## Finding the biaxial strain in the (0001) plane that gives TaWSe2S2 (P-6m2) a chosen volume per atom

For TaWSe2S2 (P-6m2), we look for the biaxial strain in the (0001) plane that gives a volume per atom of 20.3 Å³ within 0.1 Å³. The volume per atom is calculated with PBE+D3(BJ), using VASP 6.6.1. For this question, the set of allowed settings is fixed: -1.5, 0, +1.5 and +3 %.

At 0 %, the first run gives 19.3 Å³.

The next run uses +1.5 % and gives 19.8 Å³. This choice follows from two facts: the value so far is too low, and stretching a crystal usually gives it more volume.

A linear estimate from the last two runs puts the target near +3.0 %. We use the closest available setting, +3 %. It gives 20.3 Å³.

The value is close enough to the target of 20.3 Å³, so no further run is needed.